The aim here is to identify, among 11 crystals that contain niobium, a crystal whose formation energy equals −0.197 eV/atom within 0.020 eV/atom. Candidates are calculated one after another with OFR2 in VASP. Known values of the mean atomic mass for all candidates are collected in the table below.

```json
[
  {"candidate": "Nb7V", "structure": "I4/mmm", "mean atomic mass (u)": 87.7},
  {"candidate": "TaNb5", "structure": "F-43m", "mean atomic mass (u)": 107.6},
  {"candidate": "TiNb3Al12", "structure": "Im-3m", "mean atomic mass (u)": 40.6},
  {"candidate": "NbC", "structure": "WC type", "mean atomic mass (u)": 52.5},
  {"candidate": "Ba2TiNbO6", "structure": "Fm-3m", "mean atomic mass (u)": 51.1},
  {"candidate": "TaNb7", "structure": "I4/mmm", "mean atomic mass (u)": 103.9},
  {"candidate": "Nb6AlSn", "structure": "Pm-3", "mean atomic mass (u)": 87.9},
  {"candidate": "Ti3NbAl12", "structure": "Im-3m", "mean atomic mass (u)": 35.0},
  {"candidate": "NbGe2", "structure": "P6_222", "mean atomic mass (u)": 79.4},
  {"candidate": "Nb7W", "structure": "I4/mmm", "mean atomic mass (u)": 104.3},
  {"candidate": "Ta5Nb", "structure": "R-3m", "mean atomic mass (u)": 166.3}
]
```

For crystals that contain niobium, earlier results suggest that a higher mean atomic mass usually accompanies a higher formation energy, and the candidates are chosen with this in mind.

1. Ta5Nb is calculated first and gives 0.120 eV/atom.
2. Since the value exceeds the target, the next candidate should have a lower mean atomic mass. The choice falls on TaNb5 (107.6 u), which gives 0.137 eV/atom.
3. Contrary to the rule of thumb, the calculation for TaNb5 moves the result away from the target, so factors other than the mean atomic mass must play a part. The search continues. Since the value exceeds the target, the next candidate should have a lower mean atomic mass. The choice falls on Nb6AlSn (87.9 u), which gives −0.205 eV/atom.

With this value, the crystal meets the target of −0.197 eV/atom and the search is complete after three runs.